### Choosing the strain along [0001] under uniaxial stress that gives In2SeS (R3m) its target band gap

We seek the strain along [0001] under uniaxial stress at which In2SeS (R3m) has a band gap of 0.304 eV (tolerance 0.010 eV). The band gap is calculated with LDA, using CP2K 2026.2. The runs are restricted to -1.5, -0.75, 0, +0.75 and +1.5 %, and no other settings are available.

A first calculation at -1.5 % yields 0.241 eV.

Since the first run was already at an end of the range and came out too low, all remaining settings lie on one side. -0.75 % is next and gives 0.299 eV.

That lies within the tolerance, and the search is complete after two runs.